Matching a target density within a set of crystals of space group P-6m2

Which of 12 crystals of space group P-6m2 has a density of 9.79 g/cm³ (tolerance 0.30 g/cm³)? Candidates are evaluated sequentially with rev-vdW-DF2 in Quantum ESPRESSO. Known values of mean atomic mass for all candidates are as follows.

```
candidate,mean atomic mass (u)
Al2B2SbN3,30
NbMo3Se8,84
B6PN5,14
Pd2PBr,81
NbMo3Te8,117
ZrMoTe4,116
MgCdS2,50
HfWTe2S2,114
SnPbSeS,109
WSeO,93
WSbI,144
NbMo3S8,53
```

Earlier results for crystals of space group P-6m2 show that a higher mean atomic mass mostly accompanies a higher density. This trend guides the choice of candidates.

The search starts with NbMo3S8: 4.83 g/cm³. The value falls short of the target. WSbI, whose mean atomic mass is higher at 144 u, is calculated next. It gives 9.90 g/cm³. The crystal therefore matches the target of 9.79 g/cm³ within tolerance, after two runs.